Here is our question. Which of 9 crystals of space group Pm has a density of 5.847 g/cm³, within 0.200 g/cm³? We calculate the density for one candidate at a time, using rev-vdW-DF2 in VASP.

We already know the mean atomic mass of each candidate. They are shown in the table below.

| candidate | mean atomic mass (u) |
|---|---|
| Ge4S3O | 50 |
| ReWSe2S2 | 99 |
| BiSb3Se5S | 100 |
| W2Te3Se | 138 |
| Bi2Sb6SeS11 | 79 |
| TaPtTe2Se2 | 132 |
| Ge2Sn2TeS3 | 76 |
| Sn2Pb2Te3Se | 139 |
| Ge3SnTe2S2 | 82 |

Earlier work on crystals of space group Pm gives us a hint. If the mean atomic mass is higher, the density is mostly higher as well. We follow this hint when choosing.

The search starts at ReWSe2S2. There the density is 8.505 g/cm³.

This result is too high. So we pick a crystal with a lower mean atomic mass. We choose Ge2Sn2TeS3, whose mean atomic mass is 76 u. It gives 5.014 g/cm³.

A straight line through the last two results puts the target at a mean atomic mass of about 81 u. Of the remaining candidates, Ge3SnTe2S2 comes nearest (82 u), and it gives 5.287 g/cm³.

This search ends without finding the wanted crystal. The results so far narrow the mean atomic mass down to a range. The search rule narrows it in the same way. That range runs from 82 u to 99 u. No untried candidate has a mean atomic mass inside it. The closest we came was Ge3SnTe2S2, at 5.287 g/cm³.